Biaxial strain in the (0001) plane required for a given mean nearest-neighbour distance of Cd5Te4Se (R3m)

For Cd5Te4Se (R3m), the biaxial strain in the (0001) plane was sought at which the mean nearest-neighbour distance equals 2.7235 Å to within 0.0020 Å, using VASP with PBEsol. No settings other than -3.6, -2.4, -1.2 and 0 % are accessible in the calculations.

At -1.2 %, the first calculation yielded 2.7449 Å. It is known that stretching a crystal usually moves its atoms apart. Because the current value is too high, -3.6 % was chosen next, and it yielded 2.7239 Å. This is within the tolerance of the target, and the search was ended after two runs.